Which strain along [010] under uniaxial stress brings the volume per atom of Si2GeN4 (Pm) to 11.177 Å³, within 0.020 Å³? PBEsol calculations in VASP give the answer. Settings are limited to -3, -1.5, 0, +1.5 and +3 %.

The first run, at 0 %, gives 11.068 Å³.

Stretching a crystal usually gives it more volume. With the current value too low, the next setting is +1.5 %, which yields 11.168 Å³. This meets the target of 11.177 Å³ within tolerance, and no further runs are needed.